This search goes through 16 crystals of space group R3m, calculating one density of states near the Fermi level at a time with AM05 in VASP, until one comes within 0.02 states/eV per atom of 0.22 states/eV per atom.

The table below collects the mean nearest-neighbour distance of the candidates, taken from earlier calculations.

\begin{tabular}{lr}
\hline
candidate & mean nearest-neighbour distance (Å) \\
\hline
In5Sb4P & 2.7429 \\
InBSb2 & 2.4277 \\
In5Sb4As & 2.7725 \\
TaNbMoC2 & 2.1423 \\
TaVMoC2 & 2.0954 \\
In5Sb4N & 2.6277 \\
ZrMoCN & 2.1949 \\
TaSiC2 & 1.9541 \\
TiWCN & 2.1129 \\
Ga3In2Sb5 & 2.6980 \\
TaVCN & 2.0979 \\
Zr2Nb3C2N3 & 2.2209 \\
TaVSiC & 2.2039 \\
B2AsN & 1.7129 \\
ZrTaCN & 2.2198 \\
Ge2SnC & 2.1719 \\
\hline
\end{tabular}

In earlier results for crystals of space group R3m, the mean nearest-neighbour distance and the density of states near the Fermi level mostly move in opposite directions, so a larger mean nearest-neighbour distance points to a lower density of states near the Fermi level. This guides the choice. The first candidate is Ga3In2Sb5, with a density of states near the Fermi level of 0.04 states/eV per atom. Too low. The next choice is InBSb2, with a smaller mean nearest-neighbour distance of 2.4277 Å, and it yields 0.22 states/eV per atom. With a result this close to 0.22 states/eV per atom, this crystal is the answer, found after two runs.